### Finding the biaxial strain in the (001) plane that gives FeSe (Cmme) a chosen volume per atom

We want to find the biaxial strain in the (001) plane at which FeSe (Cmme) has a volume per atom of 19.24 Å³, within 0.03 Å³. To find it, we use calculations with rVV10, carried out in the unnamed code. Calculations are available only at the following settings: -1.5, -0.75, 0, +0.75 and +1.5 %.

The first run, at 0 %, gives 19.39 Å³. The value so far is too high. Since stretching a crystal usually gives it more volume, the next setting should lie on the side this indicates, so we try -1.5 %. It gives 19.06 Å³.

A straight line through the last two runs reaches the target at about -0.68 %. The nearest available setting is -0.75 %, which gives 19.22 Å³. This is within the tolerance of the target, so the search ends here.